This part asks at which thickness of a film with (100) faces the electron affinity of Al2SeS (Pmn2_1) comes to 4.310 eV, with a tolerance of 0.020 eV. To answer this, calculations were run with LDA in VASP 6.6.1. The crystal structures used here had been relaxed beforehand with a different method, PBE. No settings other than 5.6, 7.5, 9.4 and 11.2 Å can be used in the calculations.

At 7.5 Å, the first calculation gives 4.650 eV.

This is higher than the target. To see which direction helps, a second run is made at 11.2 Å, with a result of 4.305 eV.

Since this lies within the tolerance, no further runs are needed.